The task is to find which of 12 silver-doped crystals has a substitution energy of 0.66 eV, within 0.10 eV. The substitution energy is calculated for one candidate at a time, with PET-OMat-S in UPET.

For each candidate, the distance to the site's neighbours is known from previous calculations. The table collects these values.

| candidate | crystal structure | defect | mean distance to neighbours (Å) |
|---|---|---|---|
| LaIrSi3 | I4mm | Ag-doped, cell of 25 atoms | 2.5319 |
| NaZnSb | P4/nmm | Ag-doped, cell of 24 atoms | 2.8785 |
| RuSi | CsCl type | Ag-doped, cell of 32 atoms | 2.6257 |
| MnNi9Pt2 | Cmmm | Ag-doped, cell of 24 atoms | 2.6025 |
| Mg4H7F | Amm2 | Ag-doped, cell of 24 atoms | 2.0197 |
| In7Pt3 | Im-3m | Ag-doped, cell of 40 atoms | 2.8866 |
| NiCuSi | half-Heusler | Ag-doped, cell of 24 atoms | 2.4482 |
| SrTi2PbO6 | I4mm | Ag-doped, cell of 40 atoms | 2.6729 |
| MgSe | zinc blende | Ag-doped, cell of 54 atoms | 2.6714 |
| Al4CuIr | R-3m | Ag-doped, cell of 24 atoms | 2.6611 |
| MgZn2 | cubic Laves | Ag-doped, cell of 24 atoms | 2.6745 |
| Cu2Sb | P4/nmm | Ag-doped, −1.5% biaxial strain in the (001) plane, cell of 24 atoms | 2.7782 |

Earlier results cover silver-doped crystals. In them, a lower substitution energy usually accompanies a larger distance to the site's neighbours. That trend guides which candidate comes next.

The opening candidate is Ag-doped NiCuSi, with a result of 0.77 eV. That is too high. The next candidate has a larger distance to the site's neighbours. It is Ag-doped MnNi9Pt2, with a distance to the site's neighbours of 2.6025 Å. It gives 1.07 eV. With Ag-doped MnNi9Pt2, the result drifted away from the target. So the distance to the site's neighbours is only a rough guide. The search goes on. The next candidate, Ag-doped SrTi2PbO6, has a larger distance to the site's neighbours of 2.6729 Å, chosen because the last result was too high. Its result is 2.68 eV. The value for Ag-doped SrTi2PbO6 lies further off than before. Other things besides the distance to the site's neighbours matter. The search proceeds. Since the value is too high, the next choice is Ag-doped In7Pt3, whose distance to the site's neighbours is larger at 2.8866 Å. The result is 0.60 eV. This is the crystal sought. The search is complete.